I have 13 crystals that contain potassium to choose from, and I want one with a formation energy of -1.1065 eV/atom within 0.1000 eV/atom. I compute the formation energy for one candidate at a time, with SevenNet-0 in SevenNet 0.13.0. Earlier calculations already provide the volume per atom of each candidate. I list these values here.

| candidate | structure | volume per atom (Å³) |
|---|---|---|
| KNaO | half-Heusler | 18.84 |
| K2Ba3Sr3 | R3m | 59.81 |
| K6IBrO2 | P4/mmm | 30.20 |
| KGeI2Br | P4/mmm | 38.73 |
| KLiTa2O6 | R3 | 12.77 |
| KYF4 | R-3m | 16.46 |
| K4TeO5 | P-1 | 17.71 |
| KLiF2 | P4/mmm | 15.48 |
| K2SeBr6 | Fm-3m | 34.05 |
| CsK3Ag2Bi2 | Pm | 39.14 |
| KTiTlF6 | P3m1 | 16.69 |
| KSrHfBiO6 | P4/nmm | 14.82 |
| KSrZrBiO6 | F-43m | 14.94 |

I used a trend from earlier results for crystals that contain potassium. Those with a larger volume per atom mostly also have a higher formation energy.

1. The first candidate is K4TeO5, with a formation energy of -1.4847 eV/atom.
2. The value is below the target. I therefore chose KNaO, with its larger volume per atom of 18.84 Å³, and got -1.0727 eV/atom.

This crystal is the one that matches the target of -1.1065 eV/atom, so the search is complete.